Aim: find among 8 crystals of the Cu3Au type one whose bulk modulus is 304.0 GPa, within 6.0 GPa. Candidates are run one by one with PBEsol in VASP.

Earlier calculations give the following values of volume per atom for the candidates.

| candidate | volume per atom (Å³) |
|---|---|
| ZrPd3 | 15.627 |
| HfIr3 | 15.069 |
| NbIr3 | 14.629 |
| Au3Pd | 16.340 |
| TiIr3 | 14.095 |
| Pd3Sn | 15.692 |
| ZrIr3 | 15.236 |
| Co3W | 11.180 |

Among crystals of the Cu3Au type, a larger volume per atom has mostly gone with a lower bulk modulus in earlier results. The search uses this as a guide.

1. Starting with HfIr3: 311.4 GPa.
2. As the result is above the target, the next candidate should have a larger volume per atom. ZrIr3, at 15.236 Å³, comes out at 300.5 GPa.

That is the one. Two runs in all.